## Finding the biaxial strain in the (001) plane that gives HfTiVN3 (I4mm) the desired in-plane stress

The search described below seeks the biaxial strain in the (001) plane at which HfTiVN3 (I4mm) has an in-plane stress of 7.05 GPa, within 0.70 GPa, with every run done with PBEsol in VASP. Runs are available at -1, -0.5, +0.5 and +1 % and at no other settings, which means the setting in question can only be one of these.

At -1 %, the first value obtained is -7.73 GPa. It is known that more stretching needs more tensile stress. With the current value too low, this pointed the search toward -0.5 %, and the run there gave -3.74 GPa.

Drawing a straight line through the two most recent points puts the target at roughly +0.85 %, and the run at +1 %, the nearest available setting, yields 6.80 GPa. This lies within the tolerance, so the search ends here after three runs.